# The biaxial strain in the (001) plane at which W3MoTe8 (Pm) reaches a target volume per atom

Runs with PBE+D3(BJ) in VASP 6.6.1 are used to determine the biaxial strain in the (001) plane at which W3MoTe8 (Pm) has a volume per atom of 25.3 Å³, within 0.1 Å³. The settings open to calculation are limited to 0, +1, +2 and +3 %.

The search begins at 0 %, which gives 24.6 Å³. At this stage the result is too low. It is known that stretching a crystal usually gives it more volume, so the search moved to +1 %, which gave 24.8 Å³. A straight line through the last two runs reaches the target at about +3.5 %. The nearest available setting is +3 %, which gives 25.3 Å³. The result is within the tolerance, and no further runs are needed.